Mean nearest-neighbour distance of ZnO (zinc blende) as a function of biaxial strain in the (111) plane: locating a target value

This section determines, by PET-MAD-S 1.6+D3(BJ) calculations in UPET, the biaxial strain in the (111) plane that brings the mean nearest-neighbour distance of ZnO (zinc blende) to 1.957 Å with a tolerance of 0.001 Å. The available runs are restricted to -3, -2, -1 and 0 %.

The search begins at 0 %, where the value is 1.965 Å. It is known that stretching a crystal usually moves its atoms apart. With the present value too high, the search therefore moves to -2 %, which returns 1.949 Å.

On a linear estimate from the two most recent runs, the target lies near -1.0 %. A run at -1 %, the nearest available setting, gives 1.957 Å. The search therefore stops at -1 %, where the value of 1.957 Å meets the target of 1.957 Å. In all, three runs were needed.